I looked for the pressure at which the lattice parameter c of RbLaCuO3 (Imm2) hits 12.35 Å (tolerance 0.01 Å), using MACE-MPA-0 in MACE. Runs are only available at 0, 2, 4, 6 and 8 GPa.

At 0 GPa the result is 12.47 Å.
So far the result is too high. Because pressure usually shortens the lattice parameters, the setting moves to 4 GPa, which gives 12.41 Å.
The last two runs, joined by a straight line, put the target near 8.0 GPa. The closest available, 8 GPa, gives 12.35 Å.
That is close enough, so the search stops after three runs.